We want the biaxial strain in the (001) plane at which DyPtBi (half-Heusler) has a mean nearest-neighbour distance of 2.915 Å, give or take 0.001 Å, and find it with PBE in VASP 6.6.1. The runs are restricted to -2.25, -1.5, -0.75 and 0 %. No other settings can be used.

The search begins with a run at -0.75 %, giving 2.927 Å.

The current value is too high. It is known that stretching a crystal usually moves its atoms apart, so -2.25 % is the sensible next step. The run at -2.25 % gives 2.916 Å.

This meets the target of 2.915 Å within the tolerance, so no further runs are needed.